The search covers 10 crystals that contain silver, with the aim of finding a formation energy of -1.134 eV/atom (tolerance 0.080 eV/atom). Candidates were calculated one after another with SevenNet-0 in SevenNet. The following table lists the known mean atomic mass of each candidate.

```
candidate        structure  mean atomic mass (u)
Ag2GeTeS2             Imm2                    80
LiTaNbAgO6              C2                    48
Sc2AgGeN4            P-6m2                    41
TiCo2Ag              P-6m2                    68
NaAgO               P4/mmm                    49
Ag4GeCS6                Cm                    59
In4Ni3Cu2Ag2Pd5         Cm                    94
AlAg3O3                R32                    57
NiCu4Ag2Pt          P4/mmm                    90
Ag2SnF6              P-31m                    50
```

Earlier results for crystals that contain silver show that those with a higher mean atomic mass mostly have a higher formation energy. This trend guided the choice of candidates.

Starting with Ag2SnF6, the formation energy comes out as -1.839 eV/atom. This is below the target, so a crystal with a higher mean atomic mass was chosen next: TiCo2Ag, whose mean atomic mass is 68 u. It gives 0.098 eV/atom. A straight line through the last two results puts the target at a mean atomic mass of about 57 u. Of the remaining candidates, AlAg3O3 (57 u) comes nearest and gives -0.811 eV/atom. The search was stopped after three runs. According to the results so far and the rule used to select candidates, the sought crystal should have a mean atomic mass in the range 50 u to 57 u. No untried candidate lies in this range, and the closest value obtained was -0.811 eV/atom, for AlAg3O3.